**Identifying, among crystals that contain aluminium, a crystal of given band gap**

The task is to find which of 11 crystals that contain aluminium has a band gap of 1.6 eV, within 0.1 eV. The band gap is calculated for one candidate at a time with r2SCAN+rVV10 in VASP 6.6.1. Geometries were taken from a prior relaxation with HSE06.

The table below gives the known mean atomic mass of every candidate.

| candidate | structure | mean atomic mass (u) |
|---|---|---|
| Al2HgTe4 | P-42m | 109 |
| LaLuAl2O6 | P4/mmm | 46 |
| Al2AsP | Pmn2_1 | 40 |
| AlGaO3 | R3c | 29 |
| LaAlAu2O4 | C2/m | 78 |
| LaAlO3 | cubic perovskite | 43 |
| AlCuS2 | R-3m | 39 |
| Sc3Al4GaN8 | Cm | 27 |
| La3LuAl4O12 | Im-3m | 45 |
| CaAl2Te4 | P-42m | 86 |
| AlGaTeS2 | Pmm2 | 58 |

Earlier results for crystals that contain aluminium show that those with a higher mean atomic mass mostly have a smaller band gap. This guides the choice of candidates.

The first candidate is La3LuAl4O12, with a calculated band gap of 3.9 eV. This is above the target, so a crystal with a higher mean atomic mass is taken next: CaAl2Te4, with a mean atomic mass of 86 u. It gives 1.6 eV. The result agrees with the target of 1.6 eV within the tolerance, and this crystal is therefore the one that was sought.